We search for the pressure that sets the mean nearest-neighbour distance of ZnCuH3 (cubic perovskite) to 1.90 Å within 0.01 Å. Each run uses PET-OMat-S in UPET. Calculations are available only at 0, 3, 6 and 12 GPa.

The first run, at 6 GPa, gives 1.86 Å. The result to date is too low. The next step follows from the fact that pressure usually brings the atoms closer together. Setting 3 GPa gives 1.88 Å. A linear estimate places the target near 0.0 GPa. The closest available setting is 0 GPa. The run gives 1.90 Å. This agrees with the target within the tolerance, and the search ends.